Goal: a mean nearest-neighbour distance of 2.1672 Å for ZrHfN2 (P-6m2), within 0.0040 Å, by tuning the thickness of a film with (11-20) faces. Calculations: PBE in VASP. I can only run the calculations at 4.8, 6.3, 7.9 and 9.5 Å.

Run 1 at 4.8 Å: 2.1138 Å.

My starting point was already at the end of the range, and the result there was too low. That leaves only one direction to go, so the next run was 7.9 Å, which gave 2.1694 Å.

This is within tolerance, so the search ends after two runs.